Among 10 crystals with the wurtzite structure, I searched for one whose minimum direct gap is 2.8 eV to within 0.1 eV. Each candidate was calculated separately with PBE+D3(BJ) in VASP 6.6.1.

The mean nearest-neighbour distance of each candidate is known from earlier calculations and is listed below.

| candidate | mean nearest-neighbour distance (Å) |
|---|---|
| BP | 1.9457 |
| ZnSe | 2.4507 |
| CdSe | 2.6492 |
| InP | 2.5501 |
| BeTe | 2.4160 |
| AlSb | 2.6633 |
| BN | 1.5594 |
| GaAs | 2.4569 |
| AgI | 2.8122 |
| CdTe | 2.8224 |

Earlier results for crystals with the wurtzite structure link the two properties: a larger mean nearest-neighbour distance mostly means a smaller minimum direct gap. I pick the candidate accordingly.

My first calculation was for BN. It gave 8.3 eV. The result is above the target. Next came GaAs, with a larger mean nearest-neighbour distance of 2.4569 Å, which gave 0.4 eV. To bring the value up, I picked BP, with a smaller mean nearest-neighbour distance (1.9457 Å), and got 2.7 eV. That matches the target of 2.8 eV within the tolerance, so this is the crystal I was after.